**RbBr (rock salt): biaxial strain in the (001) plane for a specified minimum direct gap**

At which biaxial strain in the (001) plane does RbBr (rock salt) have a minimum direct gap of 6.259 eV, within 0.008 eV? This is determined with PBE0@PBE calculations in GPAW 26.7.0. All structures had been relaxed with PBEsol before these calculations. Calculations can be set up at -1, 0, +1 and +2 % and at no other settings.

Starting at +1 % gives 6.201 eV. Below target, direction unknown. Next run at +2 %: 6.147 eV. The last two runs, joined by a straight line, meet the target at roughly -0.1 %. The next run is at 0 %: 6.256 eV. This is close enough to 6.259 eV. The search is complete.

The table gives every run from the preceding steps, ordered as they were performed.

```
strain (%)  minimum direct gap (eV)
1                             6.201
2                             6.147
0                             6.256
```